### The mean nearest-neighbour distance across crystals of space group P3m1 and the search for a match

The question here is which of 13 crystals of space group P3m1 has a mean nearest-neighbour distance of 2.55 Å to within 0.02 Å. We calculate the mean nearest-neighbour distance candidate by candidate with PBEsol, using VASP.

The mean atomic mass is already known for every candidate and is listed below.

| candidate | mean atomic mass (u) |
|---|---|
| Zn3BeTe4 | 89 |
| Zn2Cd2TeSe2S | 84 |
| AuPd2Sn | 132 |
| Al2InN3 | 35 |
| AgAuI2 | 140 |
| Li2CuHgSb2 | 87 |
| Al5BAs6 | 50 |
| ZrTiMo2N4 | 48 |
| In2NiAg2Au | 117 |
| LuYO3 | 62 |
| AlCuTe2 | 86 |
| GeSn2C | 81 |
| AlIn2As2P | 73 |

For crystals of space group P3m1, earlier results indicate that the mean nearest-neighbour distance is mostly larger where the mean atomic mass is higher. We rely on this when choosing candidates. The first candidate is LuYO3, with a mean nearest-neighbour distance of 2.23 Å. This is too low, so we turn to a crystal with a higher mean atomic mass: Zn3BeTe4, whose mean atomic mass is 89 u. It gives 2.55 Å. The result falls within the tolerance, so this is the crystal the search was after.